# Finding the biaxial strain in the (0001) plane that gives Al3Ga3SbAs5 (P3m1) a target strain normal to the plane

The strain normal to the plane of Al3Ga3SbAs5 (P3m1) should come to 0.68 %, within 0.10 %. Runs with GFN1-xTB in tblite search for the biaxial strain in the (0001) plane that gives it. The only available settings are -2, -1, +1 and +2 %.

First run at -2 %: 1.39 %.

A crystal that is stretched in a plane usually gets thinner across it. With the current value too high, the next setting is -1 %, which yields 0.68 %. That meets the target: at -1 %, the result is 0.68 %, after two runs.